**Searching among crystals that contain magnesium for a chosen formation energy**

Which of 11 crystals that contain magnesium has a formation energy of -0.737 eV/atom, within 0.090 eV/atom? The formation energy is calculated with PBE+U in VASP, one candidate at a time. The table below gives the known mean atomic mass of every candidate.

| candidate | mean atomic mass (u) |
|---|---|
| Gd2MgPt9 (R3m) | 174.5 |
| Gd2MgGe2 (P4/mbm) | 96.8 |
| Ca2MgV2O7 (Cmc2_1) | 26.5 |
| MgZnFe10O16 (Cm) | 32.3 |
| Mg2CoBiO6 (Cmcm) | 41.3 |
| Mg6MnNiO8 (P4/mmm) | 24.2 |
| SrMgMnF6 (P-31c) | 31.2 |
| Mg2MnO4 (Pbam) | 23.9 |
| Mg2Nb2VO8 (C2/c) | 31.8 |
| Mg2CoSi2O7 (P-42_1m) | 23.0 |
| K4MgFe3F12 (Cmmm) | 28.8 |

The choice of candidates is guided by a trend seen in earlier results for crystals that contain magnesium, in which a higher mean atomic mass is mostly accompanied by a higher formation energy.

The search starts with Mg2Nb2VO8, which gives -2.962 eV/atom. Too low, then. Moving to a higher mean atomic mass leads to Gd2MgPt9 (174.5 u), for which the calculation returns -0.778 eV/atom. That matches the target of -0.737 eV/atom, so this crystal is the one being looked for.